Searching crystals of space group I-4 for a chosen Debye temperature

Among 13 crystals of space group I-4, we search for one whose Debye temperature equals 204 K to within 9 K. Each candidate is calculated in turn with PET-OMAD-S in UPET.

The following table gives the mean atomic mass, already available for all candidates.

| candidate | mean atomic mass (u) |
|---|---|
| ZnGaInSe4 | 80.83 |
| CuAg2PS4 | 54.81 |
| AlGaAg2S4 | 55.09 |
| ZnCuAgSiSe4 | 72.60 |
| Al2CdSe4 | 68.89 |
| GaCu2BS4 | 41.98 |
| Al2CdTe4 | 96.68 |
| ZrHfGe2O8 | 45.25 |
| AlAgSiTe4 | 96.19 |
| BaSrWMoO8 | 52.73 |
| Zn2GeSnAs4 | 77.72 |
| Al2CdS4 | 42.09 |
| AlPO4 | 20.33 |

For crystals of space group I-4, earlier results indicate that the Debye temperature is mostly lower where the mean atomic mass is higher. This relation helps in choosing which candidate to try.

Starting with BaSrWMoO8, we obtain a Debye temperature of 294 K. Since the value is too high, we move to a crystal with a higher mean atomic mass, namely ZnCuAgSiSe4 at 72.60 u. Its result is 244 K. Drawing a straight line through the two most recent results, the target corresponds to a mean atomic mass of roughly 88.50 u. Of the candidates left, ZnGaInSe4 (80.83 u) is nearest, and its result is 227 K. From a linear estimate based on the last two results, the target should lie at a mean atomic mass near 91.96 u. The nearest remaining candidate, AlAgSiTe4 at 96.19 u, gives 202 K. This crystal is therefore the one being looked for, and the search stops.